The search covers 13 crystals of three elements and seeks a Debye temperature of 445 K, within 20 K, using MACE-MPA-0 in MACE for one candidate after another.

For each candidate, the volume per atom is already known from earlier calculations:

| candidate | structure | volume per atom (Å³) |
|---|---|---|
| Ti3V5Cr16 | P-43m | 13.0 |
| Sr5Sb3O12 | P-1 | 14.8 |
| ZrHf4N5 | I4/m | 11.8 |
| Rb5Sr2As3 | I4/mmm | 39.5 |
| Hf3Sb2S3 | P-62m | 22.5 |
| Al4Ga3As7 | R3m | 23.5 |
| NiPtRu2 | Pmmm | 13.7 |
| LaRu3As2 | P6/mmm | 17.8 |
| TaNbSi4 | P2 | 14.6 |
| Ta2ReW3 | Cmm2 | 16.6 |
| LiAl2Co | Heusler | 12.4 |
| MgHg3S4 | P3m1 | 26.1 |
| Cr8CN3 | C222 | 9.6 |

The search relies on a trend from earlier results for crystals of three elements: where the volume per atom is larger, the Debye temperature is mostly lower. A calculation for Ta2ReW3, the first candidate, gives a Debye temperature of 327 K. The value is too low, so Cr8CN3, with a smaller volume per atom of 9.6 Å³, comes next and gives 562 K. By a linear estimate, the target corresponds to a volume per atom of about 13.1 Å³. Of the candidates left, Ti3V5Cr16 with 13.0 Å³ comes closest and returns 455 K. The crystal therefore fits the target, which ends the search.